At which biaxial strain in its plane does the mean nearest-neighbour distance of SnSb2Te4 (single layer) reach 3.085 Å, within 0.001 Å? I answer this with PBE calculations in VASP. My calculations cover -0.8, 0, +0.8 and +1.6 % and nothing else.

Starting at +1.6 %, I get 3.102 Å. The last result was too high. Since stretching a crystal usually moves its atoms apart, the target lies toward 0 %, and that run gave 3.085 Å. It meets the target of 3.085 Å within the tolerance, so I made no further runs.